Among 12 crystals that contain antimony, we look for a crystal whose elastic constant C11 equals 94.28 GPa within 8.00 GPa. Each candidate is calculated in turn with PBEsol in Quantum ESPRESSO 7.5.

Earlier calculations provide the volume per atom for every candidate, as the following table shows.

```json
[
  {"candidate": "GaSb (wurtzite)", "volume per atom (Å³)": 28.5},
  {"candidate": "Ga4SbP3 (P-43m)", "volume per atom (Å³)": 22.0},
  {"candidate": "NaSbF6 (Fm-3m)", "volume per atom (Å³)": 18.7},
  {"candidate": "Ca3SbN (Pm-3m)", "volume per atom (Å³)": 22.2},
  {"candidate": "Ga2SbP (P-4m2)", "volume per atom (Å³)": 24.1},
  {"candidate": "Ga3InSb4 (P-43m)", "volume per atom (Å³)": 29.9},
  {"candidate": "Sr2SbF (P4/mmm)", "volume per atom (Å³)": 28.5},
  {"candidate": "CaYSbS (P4/mmm)", "volume per atom (Å³)": 26.0},
  {"candidate": "B2SbAs (P-4m2)", "volume per atom (Å³)": 15.7},
  {"candidate": "Li2VSbO6 (R-3)", "volume per atom (Å³)": 9.8},
  {"candidate": "SrCa2Sb2 (P-3m1)", "volume per atom (Å³)": 35.0},
  {"candidate": "PtSb2 (Pa-3)", "volume per atom (Å³)": 22.4}
]
```

In earlier results for crystals that contain antimony, the elastic constant C11 is mostly lower where the volume per atom is larger. This guides which candidate we examine next. The first candidate, B2SbAs, gives 268.21 GPa. This is too high, so we turn to a crystal with a larger volume per atom: Ga3InSb4, with 29.9 Å³, gives 72.98 GPa. Since the result is too low, the next candidate has a smaller volume per atom. For GaSb (28.5 Å³), we obtain 96.08 GPa. With this result, the search finds the crystal that matches the target of 94.28 GPa.